**Search of crystals of three elements for a set value of formation energy**

Among 14 crystals of three elements, one with a formation energy of -0.5320 eV/atom is wanted, to within 0.1000 eV/atom. The formation energy is obtained for each candidate in turn with mBEEF, using VASP 6.6.1.

Each candidate is listed below together with its mean atomic mass, which is already known.

```
candidate              mean atomic mass (u)
KNbO3 (R3m)                            36.0
SiGeO4 (I-4)                           27.5
CdZnS2 (I-42d)                         60.5
In3BN4 (P-43m)                         51.4
Hf5NbB4 (P4/m)                        102.9
Ti2RuMo2 (I4/mmm)                      77.7
Sn3Te2Se (I4/mmm)                     115.1
CuSiO3 (R3c)                           27.9
HfNbO4 (P-42_1m)                       55.9
LiGaSe2 (I-42d)                        58.7
MgZr2O5 (Cmcm)                         35.8
Ta2Al3Cu (R-3m)                        84.4
HfSnS4 (I-4)                           70.9
ZrRhAs (half-Heusler)                  89.7
```

Previous work on crystals of three elements shows that a higher mean atomic mass usually goes with a higher formation energy. Within crystals of three elements, this serves as a guide when choosing which candidate to calculate.

The search starts with KNbO3, which gives -2.7961 eV/atom. That falls short, so the next candidate is ZrRhAs, with a higher mean atomic mass of 89.7 u. The calculation gives -1.1980 eV/atom. A straight line through the last two results puts the target at a mean atomic mass of about 112.1 u. Of the candidates left, Sn3Te2Se comes closest (115.1 u), and it gives -0.2417 eV/atom. A linear estimate from the last two results places the target at a mean atomic mass of about 107.4 u. The nearest remaining candidate is Hf5NbB4, at 102.9 u, which yields -0.4830 eV/atom. The search therefore ends here, after four runs, with this crystal as the answer.